Our goal here is a volume per atom of 27.01 Å³ for In2AsP (R3m), within 0.02 Å³. We vary the strain along [11-20] under uniaxial stress and calculate each setting with PBEsol in VASP 6.6.1. The settings we can actually compute are 0, +1, +2 and +3 %, and that is the full list.

We begin with 0 %, which gives 26.80 Å³. Right now we are too low. Here the physics helps: stretching a crystal usually gives it more volume. That points us to +2 %, which gives 27.02 Å³. That is within the tolerance, so we stop here after two runs. Reading between the runs, we'd reach exactly 27.01 Å³ at about +1.91 %.